The minimum direct gap of films with (100) faces and the search for a prescribed value

It is asked which of 8 films with (100) faces has a minimum direct gap of 1.36 eV, within 0.05 eV. The minimum direct gap is calculated with PBEsol in VASP for one candidate at a time.

From earlier calculations, the mean nearest-neighbour distance is known for each of the candidates. The table below gives these values.

| candidate | crystal structure | film | mean nearest-neighbour distance (Å) |
|---|---|---|---|
| MgAs2O6(100) | P4_2/mnm | 6.7 Å | 1.80 |
| ScInO3(100) | C2/m | 11.5 Å | 2.05 |
| K2HgO2(100) | I4/mmm | 7.8 Å | 2.18 |
| BaCdSbF(100) | P4/nmm | 6.8 Å | 2.67 |
| CdHgS2(100) | Pca2_1 | 3.6 Å | 2.45 |
| CdHg4S5(100) | Imm2 | 4.2 Å | 2.46 |
| ZnSiN2(100) | Pna2_1 | 5.2 Å | 1.72 |
| NaBF4(100) | Cmcm | 10.2 Å | 1.56 |

Among films with (100) faces, earlier results indicate that the minimum direct gap is mostly smaller where the mean nearest-neighbour distance is larger. The candidates are selected with this in mind. The calculation is first performed for MgAs2O6(100), yielding a minimum direct gap of 2.14 eV. Since the value exceeds the target, a candidate with a larger mean nearest-neighbour distance is chosen, namely ScInO3(100) (2.05 Å). The calculation yields 2.16 eV. The result for ScInO3(100) moved away from the target, contrary to the rule of thumb, so the mean nearest-neighbour distance evidently does not account for everything. The search is continued. A crystal with a larger mean nearest-neighbour distance is needed because the last value is too high. The choice falls on K2HgO2(100) (mean nearest-neighbour distance 2.18 Å), which gives 1.40 eV. With this, the crystal that was sought has been found.